# Target formation energy: a search among crystals of space group C2/m

Search over 9 crystals of space group C2/m. Target formation energy: -1.44 eV/atom within 0.07 eV/atom. Each candidate is a separate PET-MAD-S 1.6+D3(BJ) calculation in UPET. The following table gives the volume per atom of each candidate. All values come from earlier calculations.

| candidate | volume per atom (Å³) |
|---|---|
| ScAuCl4 | 24.9 |
| ScAuI4 | 34.0 |
| CdHgI4 | 36.1 |
| Ca3MgCl8 | 26.1 |
| Sc3InN4 | 11.5 |
| Rb5KF6 | 21.3 |
| YScN2 | 12.9 |
| TiSn4S10 | 22.3 |
| BiBr3 | 35.2 |

Earlier results for crystals of space group C2/m show a trend. Those with a larger volume per atom mostly have a higher formation energy. This guides the choice of the next candidate. Starting candidate: CdHgI4, with -0.76 eV/atom. That is too high. Next comes a crystal with a smaller volume per atom: Ca3MgCl8, at 26.1 Å³. It gives -2.63 eV/atom. A straight line through the last two results puts the target at a volume per atom of about 32.5 Å³. ScAuI4 comes nearest among those left, at 34.0 Å³. It gives -1.11 eV/atom. No crystal found. Expected volume per atom: between 26.1 Å³ and 34.0 Å³, going by the results and the rule used to guide the search. No candidate left to try lies in that interval. Best result was ScAuI4, with -1.11 eV/atom.